This memo tracks a search through 9 crystals that contain platinum for an elastic constant C12 of 43.2 GPa, within 4.0 GPa. Each candidate is run separately with PET-OMat-S+D3(BJ) in UPET 0.3.1. From earlier calculations, the candidates have the following values of formation energy:

```
candidate	structure	formation energy (eV/atom)
PtSn2S6	P-3m1	-0.52
PtSnS4	P3m1	-0.50
HfPtGe	half-Heusler	-0.95
ZrPt3S8	P-3m1	-0.69
ZrPtGe	half-Heusler	-1.00
Hf2InPt2Sb	I-42d	-0.88
Ti3Pt3SiGe2	I-4m2	-0.88
Ti2GaPt2Sb	I-42d	-0.81
Pt4SeS7	P3m1	-0.47
```

The choice is guided by earlier results for crystals that contain platinum, where a higher formation energy usually came with a lower elastic constant C12.

We start with ZrPt3S8. Its elastic constant C12 is 48.6 GPa. That is too high, so we move to a crystal with a higher formation energy: PtSn2S6, at −0.52 eV/atom. It gives 44.0 GPa. So this is the one, and the search ends here.